### Finding the strain along [100] under uniaxial stress that gives MnCuSb (I-4m2) a wanted volume per atom

Using PBEsol in VASP, the volume per atom of MnCuSb (I-4m2) is calculated at several values of the strain along [100] under uniaxial stress until it comes to 17.65 Å³, within 0.01 Å³. Possible runs are restricted to the settings -4.5, -3, -1.5 and 0 %.

Run 1 is at -1.5 %. It gives 17.73 Å³.

The value so far is too high. Since stretching a crystal usually gives it more volume, the next setting should lie on the side that corrects this, so the next run uses -4.5 %. It gives 17.60 Å³.

A straight line through the last two runs reaches the target at about -3.3 %. The nearest available setting is -3 %, which gives 17.65 Å³.

Since this lies within the tolerance, the setting is accepted and the search ends.

For reference, here are the runs described above, listed in the order they were done.

```
strain (%),volume per atom (Å³)
-1.5,17.73
-4.5,17.60
-3,17.65
```